In this exercise we ask at which biaxial strain in the (001) plane the mean nearest-neighbour distance of Hf3Ni2Si3 (Cmcm) reaches 2.410 Å, within 0.001 Å. We answer it with PBEsol calculations in SIESTA. Only the settings -3, -2, -1 and 0 % are open to us, so we work with these.

At 0 %, the first calculation gives 2.439 Å. The current value is too high, and stretching a crystal usually moves its atoms apart. Both together point to -2 % as the next setting. Running it gives 2.421 Å. The last two runs define a straight line that meets the target at around -3.2 %. At -3 %, the closest setting, we get 2.410 Å. That is within the tolerance of the target, so no further runs are needed.